**How the pressure controls the density of Al2O3 (R-3c)**

For Al2O3 (R-3c), the density depends on the pressure. The aim is a density of 4.065 g/cm³, within 0.005 g/cm³. We calculate it with LDA in SIESTA. The choice of setting is limited. A run can be made at 0, 2, 4 and 6 GPa only.

The search starts at 2 GPa, which gives 4.096 g/cm³. The current value is too high. We recall that pressure raises the density. This points to 0 GPa as the next setting, and the calculation gives 4.064 g/cm³. The result is close enough to 4.065 g/cm³. The search is complete after two runs. By interpolation, the setting for exactly 4.065 g/cm³ is about 0.06 GPa.